## TiGe2 (Fddd): setting the density of states near the Fermi level by way of the thickness of a film with (001) faces

Here the task is to find which thickness of a film with (001) faces gives TiGe2 (Fddd) a density of states near the Fermi level of 0.915 states/eV per atom, within 0.020 states/eV per atom, and optB88-vdW calculations in SIESTA do the work. Before any of this, the structures had been relaxed with a different method, r2SCAN. We're limited here, because the only settings available for a run are 6.5, 8.7, 10.9 and 13.1 Å.

The first run is at 13.1 Å, and it comes out at 0.717 states/eV per atom. An extreme setting was tried first, and its value is too low. The search therefore moves to the remaining side, starting with 10.9 Å, which yields 0.764 states/eV per atom.

Right direction, not enough distance, so we push on to 8.7 Å, which gives 0.923 states/eV per atom. That is within the tolerance of the target, so the search stops here.